## Computational screening of point defects in crystals that contain aluminium by defect formation energy

One at a time, 13 point defects in crystals that contain aluminium are calculated with PBE in VASP until one gives a defect formation energy of 6.9 eV within 0.2 eV. As a starting point, the table below gives the maximum shift of a host atom of each candidate from earlier calculations.

| candidate | crystal structure | defect | max. shift of a host atom (Å) |
|---|---|---|---|
| AlGa3AsP3 | R3m | P vacancy (site 2 of 3), cell of 31 atoms | 0.28 |
| Sc3AlC | Pm-3m | C-on-Al antisite, cell of 40 atoms | 0.12 |
| Al6Sb2As3P | Cm | As vacancy (site 3 of 3), cell of 35 atoms | 0.45 |
| Al5GaInAs7 | Cm | As vacancy (site 3 of 7), cell of 27 atoms | 0.62 |
| Al3NiCuIr | P4mm | Al-on-Ni antisite, cell of 24 atoms | 0.16 |
| AlGa5N6 | P31m | Al interstitial, cell of 37 atoms | 1.18 |
| Li2AlPd | F-43m | Pd vacancy, cell of 31 atoms | 0.19 |
| AlGa3O6 | Cm | O vacancy (site 5 of 6), cell of 29 atoms | 0.60 |
| AlAgO2 | R-3m | O vacancy, cell of 27 atoms | 0.55 |
| Y3Sc2AlN6 | P3m1 | Y-on-Sc antisite (site 2 of 2), cell of 36 atoms | 0.07 |
| AlCuPt2 | P4/mmm | Cu vacancy, cell of 31 atoms | 0.05 |
| YScAlN3 | C2/m | Sc vacancy (site 1 of 2), cell of 35 atoms | 0.19 |
| LiAlW2O8 | P2 | W interstitial, cell of 25 atoms | 2.74 |

Within point defects in crystals that contain aluminium, previous results link a larger maximum shift of a host atom mostly to a higher defect formation energy. The next candidate is chosen with this in mind.

First in line is the P vacancy in AlGa3AsP3, with a defect formation energy of 3.0 eV. Next is the Al interstitial in AlGa5N6, whose maximum shift of a host atom of 1.18 Å is larger. Its result is 6.8 eV. With this, the crystal sought is found after two runs.